**Finding the share of Zn replaced by Mg that gives Zn3HgSe2S2 (Cm) a chosen lattice parameter b**

We seek the share of Zn replaced by Mg at which Zn3HgSe2S2 (Cm) has a lattice parameter b of 7.13 Å, to within 0.01 Å, and determine it with PBE calculations in SIESTA 5.4.2. Calculations are available only at the following settings: 0, 33.3, 50, 83.3 and 100 %.

The search starts at 83.3 %, where the calculation gives 7.26 Å.

That lies above the target, but from one point we cannot yet tell the direction. A second run at 100 % gives 7.29 Å.

By a linear estimate from the two latest runs the target lies at about 11 %, so the next run is made at 0 %, the nearest setting available. It gives 7.04 Å.

Drawing a straight line through the last two results, we expect the target at about 36 %. The closest setting we can use is 33.3 %. It gives 7.13 Å.

This lies within the tolerance of the target, so the search ends after four runs.